Calculations with PBE+D3(BJ) in the unnamed plane-wave code are made, candidate by candidate, to find which of 10 crystals of the CdI2 type reaches a lattice parameter a of 3.64 Å within 0.02 Å.

For every candidate, the mean atomic mass is available in advance, as listed here.

| candidate | mean atomic mass (u) |
|---|---|
| HfS2 | 81 |
| TaS2 | 82 |
| CuCl2 | 45 |
| ZrO2 | 41 |
| IrS2 | 85 |
| NbS2 | 52 |
| NbTe2 | 116 |
| PtSe2 | 118 |
| VS2 | 38 |
| NbO2 | 42 |

For crystals of the CdI2 type, earlier results indicate that the lattice parameter a is mostly larger where the mean atomic mass is higher. Candidates are chosen accordingly. The search starts with HfS2, which gives 3.61 Å. A higher mean atomic mass is sought because the last value is too low. The candidate IrS2 (85 u) is taken and gives 3.51 Å. The result for IrS2 moved away from the target, against the rule of thumb, so the mean atomic mass is not all that counts. The search is continued. As the last value lies below the target, NbTe2, with a higher mean atomic mass of 116 u, follows. It yields 3.63 Å. The crystal sought is thereby found, and no further candidates are examined.